Which share of Nb replaced by Ti gives ZrNb3B8 (P6/mmm) a lattice parameter c of 3.317 Å, within 0.003 Å? This is found by calculation, with PBEsol in the unnamed plane-wave code. The available settings are 0, 33.3, 66.7 and 100 %, and no others.

First run at 66.7 %: the result is 3.296 Å.

Too low. The direction is not yet known, so a second run is made at 33.3 %. It gives 3.317 Å.

That meets the target of 3.317 Å within the tolerance, so no further runs are needed.